Strain along [0001] under uniaxial stress and the minimum direct gap of Li2TaNbO6 (R-3)

The task is to find the strain along [0001] under uniaxial stress that brings the minimum direct gap of Li2TaNbO6 (R-3) to 2.965 eV. A deviation of up to 0.003 eV is accepted. We use PBEsol in VASP 6.6.1. The available settings are -3.6, -2.4, -1.2 and 0 %. No others can be used.

A first run at 0 % gives 2.972 eV. The search started from an extreme setting. That run gave a value that was too high. All remaining settings therefore lie on one side. The next choice was −2.4 %, which gave 2.937 eV.

The target falls between the values at −2.4 % and 0 %. A run at −1.2 %, in between, gives 2.955 eV. Between the neighbouring settings −1.2 % and 0 %, the result passes the target of 2.965 eV. Neither result is within the tolerance. The closest value is 2.972 eV, from 0 %. A straight line between the two points meets the target at about −0.5 %.

The following table gives every run, in the order of calculation.

```
strain (%)  minimum direct gap (eV)
0                             2.972
−2.4                          2.937
−1.2                          2.955
```